Picking one of the crystals of space group Amm2 by its density

The question here is which of 13 crystals of space group Amm2 has a density of 7.8 g/cm³, within 0.3 g/cm³. The density is calculated with PBE in the unnamed plane-wave code, one candidate at a time. The table below gives the known mean atomic mass of each candidate.

```json
[
  {"candidate": "Sn2TeO3", "mean atomic mass (u)": 69},
  {"candidate": "HfO2", "mean atomic mass (u)": 70},
  {"candidate": "AlH5", "mean atomic mass (u)": 5},
  {"candidate": "In4BiSb3", "mean atomic mass (u)": 129},
  {"candidate": "Ta2NbO4", "mean atomic mass (u)": 74},
  {"candidate": "PbS", "mean atomic mass (u)": 120},
  {"candidate": "BaNaMg6", "mean atomic mass (u)": 38},
  {"candidate": "KYMg6", "mean atomic mass (u)": 34},
  {"candidate": "SiB6", "mean atomic mass (u)": 13},
  {"candidate": "AuW2N3", "mean atomic mass (u)": 101},
  {"candidate": "Bi2CS3", "mean atomic mass (u)": 88},
  {"candidate": "LuC", "mean atomic mass (u)": 93},
  {"candidate": "BaMg6Cd", "mean atomic mass (u)": 49}
]
```

Earlier results for crystals of space group Amm2 show that those with a higher mean atomic mass mostly have a higher density, so I used that to guide the choice.

The first calculation, for LuC, gave 10.1 g/cm³. That is too high, so the next candidate has a lower mean atomic mass: Sn2TeO3, with 69 u. It gave 6.5 g/cm³. The linear estimate from the last two results is a mean atomic mass of about 78 u. The remaining candidate nearest to that is Ta2NbO4, at 74 u, and it gave 7.7 g/cm³. Since that is close enough to 7.8 g/cm³, this crystal is the one the search was meant to find, and the search ends after three runs.